### Finding a crystal of the desired shear modulus among crystals of space group P4/mmm that contain oxygen

In this section, 16 crystals of space group P4/mmm that contain oxygen were searched for one with a shear modulus of 38.5 GPa to within 2.0 GPa. The runs were made one after another with MACE-MPA-0 in MACE 0.3.16. The formation energy of each candidate was known from earlier calculations and is listed in the following table.

```
candidate,formation energy (eV/atom)
Sr2HfTiO6,-3.395
Ba2NbSbO6,-2.542
RbYHf2O6,-3.305
Ca2CuAsO4,-1.862
Sr2TiNbO6,-3.115
CdCuO2,-0.831
RbLaRu2O6,-1.810
SrTi2GeO6,-2.686
CuPbO2,-0.860
SrHf2SnO6,-3.055
RbScHf2O6,-3.169
Ba3HfNb2O9,-3.109
Ba2HfTiO6,-3.364
NaLaRu2O6,-1.795
BaSn2PbO6,-1.916
RbLaHf2O6,-3.426
```

The selection was guided by earlier results for crystals of space group P4/mmm that contain oxygen, in which the shear modulus was mostly lower where the formation energy was higher. Starting with BaSn2PbO6, the calculation gave 79.0 GPa. The result exceeded the target, and a candidate with a higher formation energy was chosen, CdCuO2 at -0.831 eV/atom. This gave 39.2 GPa. The crystal examined last was accordingly the one being looked for.